Using Quantum ESPRESSO 7.5 with PBEsol, I searched for the biaxial strain in the (100) plane at which the strain normal to the plane of MgTi2O5 (Cmcm) comes to 0.892 %, within 0.200 %. The runs are limited to the following settings: -2, -1, +1 and +2 %.

The first calculation, at +2 %, gives −1.622 %.
A crystal that is stretched in a plane usually gets thinner across it. Given that the value is too low, −1 % is the sensible next setting, and it gives 0.825 %.
Good enough. The search ends here, after two runs in total.